Calculations with PBEsol in SIESTA are used to determine the strain along [0001] under uniaxial stress at which Mg2Cd2HgS5 (R3m) attains a mean nearest-neighbour distance of 2.488 Å, to within 0.001 Å. At our disposal are runs at the settings -2.25, -1.5, -0.75 and 0 % and at no others, and it is within this set that the answer has to be found.

We begin at 0 %, where the calculation gives 2.497 Å. It is known that stretching a crystal usually moves its atoms apart. With the current value too high, this fixes the side on which the search must continue, and the run with -1.5 % returned 2.491 Å. On a linear estimate based on the last two runs the target lies at roughly -2.25 %. Of the settings available, -2.25 % comes closest, and there the result is 2.488 Å. This meets the target 2.488 Å within the tolerance, which concludes the search after three runs.